Search over biaxial strain in the (0001) plane for a target volume per atom of ZnS (wurtzite)

Calculations with Stillinger-Weber in LAMMPS 22 Jul 2025 are used to find the biaxial strain in the (0001) plane at which the volume per atom of ZnS (wurtzite) comes to 19.58 Å³, within 0.01 Å³. Only the settings -1.5, -1, -0.5 and 0 % are available for the runs.

A first run was made at 0 %, giving 19.75 Å³. Because stretching a crystal usually gives it more volume, a value that is too high indicates on which side the next setting should lie. The run is therefore made with −0.5 %. It gives 19.66 Å³. A straight line through the last two runs reaches the target at about −0.94 %. The nearest available setting, −1 %, was run next and gave 19.58 Å³. This agrees with the target of 19.58 Å³ within the tolerance. The search is therefore completed, after three runs.